**Finding a crystal with a chosen minimum direct gap among crystals of space group Cm**

A minimum direct gap of 1.2 eV, to within 0.1 eV, is sought among 10 crystals of space group Cm. Each candidate in turn is calculated with PBE in GPAW 26.7.0. Each structure had first been relaxed with LDA.

Known values of mean atomic mass for the candidates are as follows.

| candidate | mean atomic mass (u) |
|---|---|
| ScGaN2 | 36 |
| Al2Ga3P5 | 42 |
| GaAl3As4 | 56 |
| Al2GaInSe6 | 71 |
| Cs2Hg2Sb2SeS5 | 96 |
| ScInN2 | 47 |
| Mg2TiSn3O10 | 38 |
| Cd6Te3SeS2 | 100 |
| AlB5N6 | 14 |
| ScAlN2 | 25 |

The choice is guided by earlier results for crystals of space group Cm: within that group, those with a higher mean atomic mass mostly show a smaller minimum direct gap.

The first candidate is ScAlN2, with a minimum direct gap of 2.4 eV. The value is too high. A crystal with a higher mean atomic mass is taken next, ScInN2 (47 u), and gives 1.5 eV. A straight line through the last two results puts the target at a mean atomic mass of about 54 u. Of the candidates left, GaAl3As4 comes closest (56 u), and it gives 1.2 eV. This is the crystal sought, as its value is close enough to 1.2 eV.